The strain along [001] under uniaxial stress needed for a target minimum direct gap in Zn5TeSe2S2 (I-4m2)

The question for this entry: at which strain along [001] under uniaxial stress does the minimum direct gap of Zn5TeSe2S2 (I-4m2) reach 0.994 eV, within 0.007 eV? We answer it with PBEsol calculations in Quantum ESPRESSO. Only 0, +1, +2 and +3 % are available as settings for a run.

Starting point: 0 %, which gives 1.085 eV. Because the first run already used an extreme setting and its value was too high, the search can only move in one direction. We tried +2 % next, which gives 0.992 eV.

This is within the tolerance, and the search is complete after two runs. The setting that would give exactly 0.994 eV lies, by interpolation, near +1.96 %.